Problem: which of 12 films with (10-10) faces has an ionisation energy of 5.00 eV, within 0.06 eV? The ionisation energy is calculated with PBE in GPAW, one candidate at a time. Given data: the band gap of every candidate, taken from earlier calculations.

```
candidate,crystal structure,film,band gap (eV)
SiPb(10-10),wurtzite,3.8 Å,0.6
K2TiF6(10-10),P-3m1,5.0 Å,4.8
PbS(10-10),P6_3mc,14.2 Å,0.6
ZnSe(10-10),wurtzite,3.5 Å,2.2
AlInS3(10-10),R-3,7.3 Å,1.5
Mg5ZnO6(10-10),P31m,14.9 Å,2.8
HgS(10-10),P6_3mc,11.0 Å,0.5
HgTe(10-10),P3_221,6.9 Å,0.7
ZnHgSe2(10-10),P6_3mc,11.0 Å,0.6
MgO(10-10),wurtzite,11.5 Å,2.8
Zn3Se2S(10-10),P6_3mc,10.3 Å,1.7
AlGa5N6(10-10),P31m,9.6 Å,1.9
```

For films with (10-10) faces, earlier results suggest that a larger band gap mostly comes with a higher ionisation energy. The candidates are picked with this in mind.

For SiPb(10-10), the first candidate, the calculation gives 4.72 eV. Since the value is too low, the search moves to a larger band gap. The choice is AlInS3(10-10) (1.5 eV), which gives 6.38 eV. Drawing a straight line through the last two results gives a band gap of about 0.8 eV for the target. Next, then, is HgTe(10-10) (0.7 eV), with 4.82 eV. Answer: none of the remaining candidates. To reach the target of 5.00 eV, the wanted crystal would need a band gap from 0.7 eV to 1.5 eV, judging by the results so far and the rule used in the search. No untried candidate lies in that range. The nearest result came from HgTe(10-10), at 4.82 eV.